The basal-plane product of resistivity and mean free path as a search criterion across crystals of space group P4/mmm

Target: a basal-plane product of resistivity and mean free path of 5.976 ×10⁻¹⁶ Ω m², within 0.200 ×10⁻¹⁶ Ω m². Candidates: 9 crystals of space group P4/mmm. Method: PBEsol in the unnamed code, one candidate per run.

Known values of volume per atom from earlier calculations:

| candidate | volume per atom (Å³) |
|---|---|
| TaPt | 15.874 |
| Al3Cu2Rh | 13.004 |
| Al3RhRu2 | 13.150 |
| TaIr | 15.617 |
| TaAu | 16.979 |
| Al3Ni2Rh | 12.229 |
| Al3RhIr2 | 13.274 |
| AuPd | 15.796 |
| TaRh | 15.376 |

Among crystals of space group P4/mmm, those with a larger volume per atom mostly have a smaller basal-plane product of resistivity and mean free path, according to earlier results. The search uses this trend.

1. First, Al3Cu2Rh: the basal-plane product of resistivity and mean free path is 10.750 ×10⁻¹⁶ Ω m².
2. Since the value is too high, we try TaRh. Its volume per atom of 15.376 Å³ is larger. The result is 6.216 ×10⁻¹⁶ Ω m².
3. A linear estimate from the last two results points to a volume per atom near 15.502 Å³. The closest remaining candidate is TaIr (15.617 Å³). Its result is 6.083 ×10⁻¹⁶ Ω m².

This crystal matches the target of 5.976 ×10⁻¹⁶ Ω m². No further candidates are needed.